The question is which of 12 crystals of space group Amm2 that contain germanium has a transverse speed of sound of 1.945 km/s, within 0.100 km/s. The transverse speed of sound is calculated for one candidate at a time with MACE-MPA-0 in MACE 0.3.16. The candidates and their known mean atomic masses are listed below.

```
candidate,mean atomic mass (u)
BaSrCu2Ge6,79
VWSi3Ge,65
ZrNbGe2O6,43
W2Mo2Si5Ge3,76
NiIrGe,108
NiPd5Ge3,90
Nb2Mo2Si5Ge3,61
Ti2Co3Si3Ge,48
V2Mo2Si5Ge3,54
Ba2SiGe,94
ZnCdGe4O10,39
GePN3,29
```

The choice of candidate follows a rule for crystals of space group Amm2 that contain germanium. In earlier results, a higher mean atomic mass mostly came with a lower transverse speed of sound.

The first candidate is V2Mo2Si5Ge3. Its transverse speed of sound comes out as 4.564 km/s.

The value is too high. The search moves to a higher mean atomic mass. For Ba2SiGe, with 94 u, the result is 1.839 km/s.

If the last two results are joined by a straight line, the target corresponds to a mean atomic mass of roughly 92 u. Among those not yet calculated, NiPd5Ge3 (90 u) is nearest, and the result is 1.987 km/s.

This result meets the target of 1.945 km/s. The search ends with this crystal.